The goal is a crystal with a band gap of 2.53 eV, within 0.20 eV. The candidates are 11 crystals of three elements. We compute them one after another with LDA in the unnamed code. The mean atomic mass is already known for every candidate, as listed below.

```
candidate	mean atomic mass (u)
LaWN3 (P2_1/m)	73.0
SrHfO3 (I4/mcm)	62.8
Cd2SnO4 (Pbam)	58.2
BaCu2S2 (Pnma)	65.7
YCo2Ge2 (I4/mmm)	70.4
TiOF2 (P4_2/mmc)	25.5
Hg3Se2S (P3m1)	132.0
MgGeN2 (Pna2_1)	31.2
SrTiO3 (cubic perovskite)	36.7
Nb4GaSe8 (F-43m)	82.5
AlPO4 (P2_1)	20.3
```

Among crystals of three elements, those with a higher mean atomic mass mostly have a smaller band gap, according to earlier results. The search uses this trend.

Hg3Se2S is calculated first. The result is 0.00 eV.

Since the value is below the target, we try Nb4GaSe8, with a lower mean atomic mass of 82.5 u. This gives 0.00 eV.

The result is too low. We therefore pick a crystal with a lower mean atomic mass: MgGeN2, at 31.2 u. It gives 3.00 eV.

A straight line through the last two results puts the target at a mean atomic mass of about 39.2 u. Among the remaining candidates, SrTiO3 comes nearest, at 36.7 u. It gives 1.85 eV.

The search ends without a match. The results so far and the search rule place the wanted crystal at a mean atomic mass between 31.2 u and 36.7 u. No untried candidate has a mean atomic mass in that range. The closest result was that of MgGeN2, at 3.00 eV.